Setting the volume per atom of BaPd2P2 (P4/mmm) through the choice of pressure

At which pressure does the volume per atom of BaPd2P2 (P4/mmm) come to 20.50 Å³, within 0.03 Å³? This is determined with PBE in Quantum ESPRESSO. Computations were restricted to 0, 0.5, 1 and 2 GPa.

A first run at 0 GPa gives 21.14 Å³. 1 GPa is chosen next because the value is too high and pressure lowers the volume per atom. It gives 20.81 Å³. A straight line through the last two runs reaches the target at about 1.94 GPa. The nearest available setting, 2 GPa, gives 20.50 Å³. The target of 20.50 Å³ is thus met within tolerance, after three runs.